# Screening of crystals that contain lanthanum for a target elastic constant C12

We searched 12 crystals that contain lanthanum for a crystal whose elastic constant C12 equals 98.7 GPa to within 5.0 GPa, calculating one candidate at a time with PBEsol in the unnamed code.

For each candidate, the formation energy was already available from earlier calculations and is listed here.

```
candidate     structure  formation energy (eV/atom)
La2MnNiO6           R-3                     -2.5365
La3ScN            Pm-3m                     -0.5263
LaTaSiGeO8        I-4m2                     -2.6368
Sr2LaRuO6           R-3                     -2.4293
LaAl2       cubic Laves                     -0.5052
LaYAl2O6          P-3m1                     -3.2034
LaMnAs           P4/nmm                     -0.6988
Ca3La3Pb2          R-3m                     -0.3798
La2TiRuO6        P4/mmm                     -2.7279
LaAl2BiO6         P-3m1                     -2.5410
La2ZnSiO6           R-3                     -2.9469
LaZrN2             R-3m                     -1.6978
```

Earlier results for crystals that contain lanthanum showed that those with a higher formation energy mostly had a lower elastic constant C12. This guided the choice of candidates.

The initial candidate, LaMnAs, gave an elastic constant C12 of 54.3 GPa. As the last result was too low, the search moved to a lower formation energy and took Sr2LaRuO6 (-2.4293 eV/atom), giving 110.0 GPa. The next candidate, LaZrN2, was chosen for its higher formation energy of -1.6978 eV/atom, because the previous value was too high. It gave 88.3 GPa. No further candidate was calculated. Taken together, the results and the search rule indicated formation energy between -2.4293 eV/atom and -1.6978 eV/atom for the wanted crystal, yet no untried candidate had a value there. Of all the results, that of LaZrN2 came closest, with 88.3 GPa.